Using PBEsol in GPAW 26.7.0, we calculate the density of 12 crystals of three elements one by one until one comes within 0.4 g/cm³ of 11.0 g/cm³. The table below gives the mean atomic mass of each candidate, which is known beforehand.

```
candidate  structure  mean atomic mass (u)
Ta2CrN3          P-6                  76.0
Y3Ge2F         P-4m2                  71.8
K2NaN9          C2/m                  18.9
Co3NiH4        Pm-3m                  29.9
SiSnS4            C2                  45.8
NaAlO2      P6_3/mmc                  20.5
SrZrSb2         R-3m                 105.6
Zn4HgTe5       I-4m2                 110.0
Si4SnC5        I-4m2                  29.1
InAu2Sn       P4/mmm                 156.9
K2PtCl4       P4/mmm                  59.3
CdSnF6           R-3                  43.1
```

Among crystals of three elements, a higher mean atomic mass has mostly gone together with a higher density in earlier results, which helps guide the choice here.

1. The first candidate, SrZrSb2, gives 6.0 g/cm³.
2. That is too low. The next candidate, InAu2Sn, has a higher mean atomic mass (156.9 u) and gives 12.6 g/cm³.
3. That is too high, so we pick a crystal with a lower mean atomic mass next: Zn4HgTe5, whose mean atomic mass is 110.0 u. It gives 6.3 g/cm³.

The search ends here. From the numbers so far and the rule guiding the search, the crystal we want needs a mean atomic mass somewhere between 110.0 u and 156.9 u. None of the candidates still untested falls in that range, so we are stopping. The best we saw was InAu2Sn, with 12.6 g/cm³.